**Determination of the share of Si replaced by Ge at which VW2Si6 (C2/m) attains a specified lattice parameter b**

The aim is to find the share of Si replaced by Ge at which VW2Si6 (C2/m) has a lattice parameter b of 4.6211 Å, to within 0.0100 Å. Calculations were performed with MACE-MPA-0 using MACE. Results exist for the settings 0, 33.3, 50, 83.3 and 100 % only. Intermediate settings were not computed.

The first run, at 50 %, gives 4.5912 Å.
The result lies below the target. To establish the direction, a second calculation is performed at 83.3 %, which yields 4.6568 Å.
For this entry no available setting is accepted. The target, 4.6211 Å, falls between the results at 50 % and 83.3 %, two neighbouring settings, and neither is within the tolerance. The closest value, 4.5912 Å, comes from 50 %. On a straight line between the two results the target corresponds to about 65 %.